In this example, runs with LDA in GPAW are made at different settings of biaxial strain in the (001) plane until the mean nearest-neighbour distance of ZrTiSi3Ge (C2) lies within 0.0004 Å of 2.5883 Å. Calculations are available only at the following settings: -2, -1, 0, +1 and +2 %.

We begin at 0 %, which yields 2.5904 Å.

So far the value is too high. It is known that stretching a crystal usually moves its atoms apart. The search therefore moves to -2 %, with the result 2.5862 Å.

The last two results, joined by a straight line, meet the target at about -1.0 %. At -1 %, the available setting closest to this, the result is 2.5880 Å.

This meets the target of 2.5883 Å within the tolerance. The search is complete.